### Finding the share of Ge replaced by Sn that gives SiGe (zinc blende) its target mean nearest-neighbour distance

This search fixes the share of Ge replaced by Sn for which SiGe (zinc blende) reaches a mean nearest-neighbour distance of 2.60 Å, give or take 0.01 Å. Calculations: r2SCAN, the unnamed code. The setup allows runs at 0, 25, 50, 75 and 100 % and at no other settings.

We start at 50 % and get 2.48 Å. The result lies below the target. To find out which way to go, we run at 100 % and get 2.61 Å. That is within the tolerance. The search takes two runs in total.